A search of crystals of space group P6_3/mmc that contain oxygen for a target formation energy

This section shows how to search a set of 11 crystals of space group P6_3/mmc that contain oxygen for a formation energy of -2.37 eV/atom, within 0.05 eV/atom. The formation energy of each candidate is calculated in turn with PW91 in SIESTA.

The following table gives the mean nearest-neighbour distance for every candidate. These values were obtained in earlier calculations.

| candidate | mean nearest-neighbour distance (Å) |
|---|---|
| InFeO3 | 2.0346 |
| AlInO3 | 1.9644 |
| GaCuO2 | 1.9109 |
| GaInO3 | 2.0253 |
| MnInO3 | 2.0038 |
| ScInO3 | 2.1048 |
| NaNbO2 | 2.2112 |
| InCuO2 | 1.9470 |
| InCoO3 | 1.9771 |
| InNiO3 | 1.9556 |
| AlCuO2 | 1.8942 |

It helps to know a trend seen in earlier results for crystals of space group P6_3/mmc that contain oxygen: a larger mean nearest-neighbour distance usually comes with a lower formation energy. We rely on this trend when picking candidates.

For the first run we choose AlInO3, and obtain -2.30 eV/atom. Since the value is too high, the next candidate should have a larger mean nearest-neighbour distance. We take InCoO3 (1.9771 Å) and find -1.23 eV/atom. This is a step in the wrong direction, although the rule of thumb suggested otherwise. The mean nearest-neighbour distance is clearly not all that counts, as the case of InCoO3 shows. We are above the target, so we look for a larger mean nearest-neighbour distance. The choice falls on NaNbO2, with 2.2112 Å, which gives -2.36 eV/atom. This crystal therefore meets the target of -2.37 eV/atom, and the search is complete. It took three runs.